Which of 12 films that contain silicon had an ionisation energy of 5.247 eV, within 0.100 eV? We calculated one candidate after another with PBE in GPAW. Earlier calculations had given the mean nearest-neighbour distance for every candidate, as listed below.

| candidate | crystal structure | film | mean nearest-neighbour distance (Å) |
|---|---|---|---|
| Si3SnC4(11-20) | P3m1 | 6.4 Å | 1.8579 |
| SiGeC(11-20) | P3m1 | 10.0 Å | 1.9417 |
| ZnSiN2(010) | Pna2_1 | 15.8 Å | 1.8084 |
| K2SiF6(110) | Fm-3m | 11.7 Å | 1.9709 |
| BaLi2Si(100) | Pmmn | 9.3 Å | 2.7830 |
| Zn2Si2BiAsP2(11-20) | – | 8 Å, Bi at the surface | 2.3753 |
| SiSnC2(11-20) | R3m | 6.7 Å | 1.9129 |
| ZrNbSiB(11-20) | R3m | 3.4 Å | 2.2451 |
| ZrSiC2(11-20) | R3m | 6.6 Å | 1.9340 |
| SiGe2Pb(100) | Pmn2_1 | 8.4 Å | 2.5155 |
| HfSiO4(110) | F-43m | 11.7 Å | 1.6876 |
| Si2GeSnC2(11-20) | P3m1 | 3.5 Å | 1.9356 |

We relied on a trend seen earlier for films that contain silicon, where those with a larger mean nearest-neighbour distance mostly had a lower ionisation energy.

First, ZrNbSiB(11-20) was calculated and gave 4.109 eV.

The result was below the target, so SiGeC(11-20) came next, at a smaller mean nearest-neighbour distance of 1.9417 Å. It gave 4.611 eV.

Since the result was too low, we chose ZnSiN2(010), with a smaller mean nearest-neighbour distance of 1.8084 Å. It gave 6.066 eV.

Following a straight line through the last two points to a mean nearest-neighbour distance of about 1.8834 Å, we chose Si3SnC4(11-20) (1.8579 Å). The result was 5.233 eV.

This was the crystal being looked for, and the search ended there.